Which of 12 crystals of space group I-42m has an elastic constant C44 of 22.0 GPa, within 2.0 GPa? The elastic constant C44 is calculated with LDA in CP2K 2026.2, one candidate at a time.

Values of the mean nearest-neighbour distance are available for all candidates from earlier calculations. They are set out in the following table.

| candidate | mean nearest-neighbour distance (Å) |
|---|---|
| Ag2HgSnSe4 | 2.570 |
| Al2CuAgTe4 | 2.580 |
| ZnAl2SiAs4 | 2.383 |
| GaCd2AgS4 | 2.360 |
| Al4AsP3 | 2.361 |
| In4AsP3 | 2.540 |
| Cs2HgSnTe4 | 3.013 |
| ZnGa2SiAs4 | 2.383 |
| Ag2HgSiTe4 | 2.618 |
| Zn2GaAgS4 | 2.303 |
| GaCd2AgSe4 | 2.483 |
| Ga4AsP3 | 2.350 |

Among crystals of space group I-42m, those with a larger mean nearest-neighbour distance have mostly been found to have a lower elastic constant C44. The choice is guided accordingly.

A first calculation is made for GaCd2AgS4, giving 27.9 GPa. Since the result is too high, a larger mean nearest-neighbour distance is required. The candidate ZnGa2SiAs4 (2.383 Å) gives 60.2 GPa. For ZnGa2SiAs4, the rule of thumb fails, as the result departs from the target. Other factors besides the mean nearest-neighbour distance must play a part, and the search proceeds. As the value lies above the target, Ag2HgSiTe4 is selected, having a larger mean nearest-neighbour distance of 2.618 Å. It gives 22.6 GPa. The search is ended here, since this crystal is the one sought. It was found after three runs.